**Looking for a crystal with a chosen band gap among crystals of three elements**

In this part I wanted to find out which of 9 crystals of three elements has a band gap of 1.03 eV, within 0.07 eV. I calculated the band gap for one candidate at a time with HSE06@PBE in GPAW. For the geometry of each crystal I used structures relaxed earlier with rev-vdW-DF2. I started from the known mean atomic mass of the candidates, listed below.

```
candidate  structure  mean atomic mass (u)
ZnPb2O3         P4mm                    88
B2PN            Pmm2                    17
Pb8SeS7         Fmm2                   123
B8PN7           Fmm2                    13
MoTeSe          C2/m                   101
Ge7SnSe8          Cm                    79
SnPb3S4         P4mm                   109
Bi2SO2           R3m                    96
ZnSnTe2          R3m                   110
```

My choice was guided by a trend in earlier results for crystals of three elements: those with a higher mean atomic mass mostly have a smaller band gap.

I began the search with ZnSnTe2 and obtained 0.50 eV. The value was too low. I therefore picked ZnPb2O3, with a lower mean atomic mass of 88 u, and got 2.49 eV. The straight line through the two most recent results meets the target at a mean atomic mass of about 104 u. The nearest candidate still left was MoTeSe (101 u), which gave 1.12 eV. Since the result was above the target, I moved to a higher mean atomic mass and tried SnPb3S4 (109 u), which gave 0.79 eV. In the end, the search gave no crystal in the range I needed. My results and the search rule placed the wanted mean atomic mass between 101 u and 109 u, and none of the candidates still open to me has a value there. The nearest result I obtained belongs to MoTeSe, with 1.12 eV.